### Which of the crystals of space group P4/mmm has the wanted maximum zone-centre phonon frequency without LO shift

This section describes a search among 8 crystals of space group P4/mmm for a maximum zone-centre phonon frequency without LO shift of 2167 cm⁻¹, allowing 20 cm⁻¹. Candidates are calculated one at a time with PBEsol in VASP. As a starting point, earlier calculations supply the mean nearest-neighbour distance of each candidate, summarised below.

```
candidate  mean nearest-neighbour distance (Å)
ZrHfSn2O6                                 2.22
CsNaNb2O6                                 2.17
Fe6NiPt                                   2.47
MnPt                                      2.68
YSc2N3                                    2.25
CsN3                                      1.70
Co2NiPt                                   2.53
InAg                                      3.02
```

We know from earlier results that, within crystals of space group P4/mmm, a larger mean nearest-neighbour distance usually comes with a lower maximum zone-centre phonon frequency without LO shift, and we let this guide the choice.

Starting with InAg, we obtain a maximum zone-centre phonon frequency without LO shift of 127 cm⁻¹.

To raise the value, the next candidate is CsN3, with a smaller mean nearest-neighbour distance, namely 1.70 Å. Its result is 2173 cm⁻¹.

Since the result falls within the tolerance, the search ends with this crystal.